Sought: the biaxial strain in the (111) plane that gives SrGeO3 (cubic perovskite) a density of 6.12 g/cm³ ± 0.02 g/cm³. Method: PBEsol. Program: SIESTA. Calculations are available only at -3.6, -2.4, -1.2 and 0 %.

The first run, at -3.6 %, gives 6.49 g/cm³. It is known that stretching a crystal usually lowers its density. As the value so far is too high, the search continued with -2.4 %. The result was 6.37 g/cm³. A straight line through the last two runs reaches the target at about +0.1 %. The nearest available setting is 0 %, which gives 6.13 g/cm³. This meets the target within the tolerance. No further runs were made.